# Which of the crystals that contain lithium has the desired band gap

Among 11 crystals that contain lithium, the task is to identify a crystal whose band gap equals 2.041 eV within 0.200 eV. Each candidate in turn is calculated with HSE06@PBE in GPAW. Structural relaxation had been carried out with PBE+D3(BJ) before the properties were calculated. The known values of the mean atomic mass for the candidates are collected in the following table.

| candidate | mean atomic mass (u) |
|---|---|
| LiAsBr4 (C2/m) | 66.9 |
| LiH2N (P-42_1m) | 5.7 |
| LiAgAu2Cl8 (P-1) | 66.0 |
| LiH2N (P4_2/ncm) | 5.7 |
| Li3AlGa2S6 (C2) | 31.6 |
| LiBH8O7 (P-1) | 8.1 |
| LiPH2O2 (C2/m) | 12.0 |
| LiICl2 (R-3m) | 51.2 |
| LiInPCl (R3m) | 47.0 |
| LiSe2ClO2 (Imm2) | 38.7 |
| LiAlNCl (R3m) | 20.8 |

Earlier results suggest a useful rule for crystals that contain lithium: where the mean atomic mass is higher, the band gap is mostly smaller. The search followed this rule in choosing candidates.

As a starting point, LiICl2 is calculated, giving a band gap of 2.626 eV. Since the result lies above the target, the next candidate should have a higher mean atomic mass. This is LiAgAu2Cl8, with 66.0 u, and its calculation gives 2.103 eV. With this result the search is complete: this crystal is the one that was looked for, and it took two runs to find it.